## Controlling the density of GaBP2 (P3m1) by biaxial strain in the (0001) plane

Calculations with PW91 in GPAW serve to find the biaxial strain in the (0001) plane that brings the density of GaBP2 (P3m1) to 3.546 g/cm³, to within 0.010 g/cm³. Calculations are available only at -1, 0, +1 and +2 %, so the answer must be chosen from these settings.

Starting at −1 % gives 3.697 g/cm³. It is known that stretching a crystal usually lowers its density. The present value is too high, so the search moves to +1 % and obtains 3.571 g/cm³. Still short of the target, the search continues in the same direction at +2 %, which yields 3.510 g/cm³. The search ends without a match. Neighbouring settings +1 % and +2 % give results on either side of 3.546 g/cm³, neither within the tolerance. Of the two, +1 % comes closest with 3.571 g/cm³. Interpolating linearly between them gives about +1.4 % for the target.

The table that follows gives each run in turn, from first to last.

<table>
<tr><th>strain (%)</th><th>density (g/cm³)</th></tr>
<tr><td>−1</td><td>3.697</td></tr>
<tr><td>1</td><td>3.571</td></tr>
<tr><td>2</td><td>3.510</td></tr>
</table>